Problem: determine the strain along [0001] under uniaxial stress that gives Ga3AlAs4 (P3m1) a transverse strain of -0.25 % ± 0.03 %. Method: GFN1-xTB, as run in tblite. The admissible settings are -1.5, -0.75, +0.75 and +1.5 %, and no values between them are computed.

Starting at +0.75 %, the calculation gives -0.12 %.

Result so far: too high. Physical basis for the next step: a crystal that is stretched in one direction usually shrinks across it. Next setting: +1.5 %, giving -0.25 %.

Since this value is within the tolerance, no further run is needed. In total, the search took two runs.